This part of the report searches for the share of Th replaced by La that gives ThCdIr (P-62m) a formation energy of -0.64 eV/atom, within 0.01 eV/atom, based on calculations with r2SCAN in VASP 6.6.1. Only the settings 0, 33.3, 66.7 and 100 % were available for the runs.

A first run was made at 0 % and gave -0.68 eV/atom. A value below the target was obtained in the first run, which used a setting at one end of the range. The search is therefore continued on the one remaining side, with 33.3 %. The result is -0.67 eV/atom.

The last step went in the right direction but not far enough, so the next run was made further on at 100 %, which gives -0.60 eV/atom. Drawing a straight line through the last two results, the target would be reached at about 62 %. The closest setting available is 66.7 %, and it gives -0.64 eV/atom. This value is sufficiently close to the target, and so no further runs were needed.